## Searching crystals that contain indium for a wanted minimum direct gap

Out of 12 crystals that contain indium, which one has a minimum direct gap of 0.90 eV (within 0.10 eV)? To find out, we calculated the minimum direct gap for the candidates one after the other, using PBEsol0 in the unnamed code. The structures we used were relaxed beforehand with a different method, PBE. To guide the search, the table shows the known mean atomic mass of each candidate.

\begin{tabular}{lrr}
\hline
candidate & structure & mean atomic mass (u) \\
\hline
Sc5InN6 & P2/m & 35.3 \\
In2SiGeO7 & Cm & 40.2 \\
Sc3InN4 & Pmm2 & 38.2 \\
Sc2AlInN4 & Cm & 36.0 \\
Ga3InN4 & Amm2 & 47.5 \\
In2MoO6 & P4\_2/mnm & 46.8 \\
AlInSbAs & P3m1 & 84.6 \\
Ga3InN4 & Pm & 47.5 \\
In3AsP2 & I-4m2 & 80.2 \\
In5As3P2 & Imm2 & 86.1 \\
ScAl2InO6 & P2\_1/c & 31.0 \\
Ga3InP4 & Amm2 & 56.0 \\
\hline
\end{tabular}

Our choice was guided by earlier results for crystals that contain indium, where those with a higher mean atomic mass mostly have a smaller minimum direct gap.

We started with Sc5InN6, which gives 2.21 eV.

This is higher than we want, so we went to Ga3InN4 (Amm2), whose mean atomic mass of 47.5 u is higher. We get 2.39 eV.

The result for Ga3InN4 (Amm2) is further from the target than before, which the rule of thumb did not predict. The mean atomic mass is only part of the story, and the search goes on. Being too high, this value points to a crystal with a higher mean atomic mass. In3AsP2, with 80.2 u, is calculated next and gives 1.25 eV.

The value is above the target, so we picked In5As3P2, which has a higher mean atomic mass (86.1 u). Its result is 0.93 eV.

Since this is within the tolerance of the target, we can stop here.